Density of GaInO3 (R3c) as a function of biaxial strain in the (11-20) plane

This entry tracks a search over biaxial strain in the (11-20) plane for GaInO3 (R3c). The target is a density of 7.155 g/cm³ within 0.010 g/cm³, and each run uses LDA in CP2K 2026.2. Runs can be done at -1.6, -0.8, 0, +0.8 and +1.6 % only.

The search starts at 0 %, which gives 7.113 g/cm³. Because stretching a crystal usually lowers its density, a value that is too low means stepping toward -1.6 %. Result: 7.250 g/cm³.

Drawing a straight line through the two latest results puts the target at about -0.49 %, so -0.8 % is used as the nearest available setting. Result: 7.181 g/cm³. Closing this search with no hit. Best result is 7.181 g/cm³ from -0.8 %. The target, 7.155 g/cm³, falls between the results for the adjacent settings -0.8 % and 0 %, and a straight line between them would reach it near -0.49 %.